### Setting the work function of ZrSnSe4 (single layer) through the biaxial strain in its plane

The biaxial strain in its plane is sought at which the work function of ZrSnSe4 (single layer) reaches 5.748 eV, within 0.020 eV. This is answered by calculations with PBEsol in the unnamed code. Only the settings -2.4, -1.2, 0, +1.2 and +2.4 % are available for runs.

The search is started at 0 %. The result is 5.840 eV. Too high a value is obtained. One run does not show the direction. A second run is therefore made at −1.2 %, with 5.754 eV. This lies within the tolerance of the target. The search is finished after two runs.